Question: which strain along [111] under uniaxial stress gives BAs (zinc blende) a lattice thermal conductivity at 300 K of 1122.4 W/(m K), to within 8.0 W/(m K)? Runs with VASP 6.6.1 at the PBEsol level settle it. The calculations are limited to 0, +1.2, +2.4 and +3.6 %.

At +1.2 %, the starting value is 1168.9 W/(m K). Since the value is too high and one run leaves the direction open, we test +2.4 % and get 1119.1 W/(m K). That is within tolerance, so no further run is needed. The search took two runs. By interpolation, the value 1122.4 W/(m K) itself lies at about +2.32 %.